**Selecting among crystals with the cubic perovskite structure that contain oxygen by elastic constant C44**

An elastic constant C44 of 59.6 GPa, to within 3.0 GPa, is sought among 8 crystals with the cubic perovskite structure that contain oxygen. Each candidate in turn is calculated with LDA in CP2K. The following table lists the volume per atom of the candidates, drawn from calculations carried out earlier.

```
candidate  volume per atom (Å³)
AlInO3                      9.6
TlBiO3                     15.2
AlGaO3                      9.3
KBiO3                      14.8
RbAsO3                     11.5
YAlO3                       9.6
RbBiO3                     15.3
CsBiO3                     16.3
```

In earlier results for crystals with the cubic perovskite structure that contain oxygen, a lower elastic constant C44 was mostly found where the volume per atom was larger. This relation, limited to crystals with the cubic perovskite structure that contain oxygen, is used to select candidates. First, AlGaO3 is calculated, giving an elastic constant C44 of 71.6 GPa. The result is above the target, which points to a crystal with a larger volume per atom. AlInO3, whose volume per atom is 9.6 Å³, gives 109.5 GPa. This goes against the rule of thumb: AlInO3 lies further from the target, showing that volume per atom is not the whole story. The search goes on. Since the result exceeds the target, RbAsO3 is chosen next for its larger volume per atom of 11.5 Å³. Its value is 136.3 GPa. The value for RbAsO3 departs from the target, contrary to expectation from its volume per atom. Other factors play a part, and the search proceeds. Since the result exceeds the target, CsBiO3 is chosen next for its larger volume per atom of 16.3 Å³. Its value is 58.7 GPa. The crystal sought has therefore been found, after four runs.